For Mn2ZnFeC (P4/mmm), the strain along [001] under uniaxial stress is sought at which the volume per atom equals 11.370 Å³ within a tolerance of 0.005 Å³. The calculations are done with PBE in VASP. Calculations can be carried out only at the following settings: -0.8, 0, +0.8 and +1.6 %.

A first run is made at 0 %. It gives 11.302 Å³.

The result so far is too low, and since stretching a crystal usually gives it more volume, the setting +0.8 % is the appropriate next step. It gives 11.337 Å³.

Drawing a straight line through the last two points puts the target near +1.55 %. The next run is therefore made at +1.6 %, the nearest available setting, and gives 11.373 Å³.

The result agrees with the target of 11.370 Å³ within the tolerance, so the search is complete after three runs.

The runs described above are listed in the table below, in the order in which they were carried out.

<table>
<tr><th>strain (%)</th><th>volume per atom (Å³)</th></tr>
<tr><td>0</td><td>11.302</td></tr>
<tr><td>0.8</td><td>11.337</td></tr>
<tr><td>1.6</td><td>11.373</td></tr>
</table>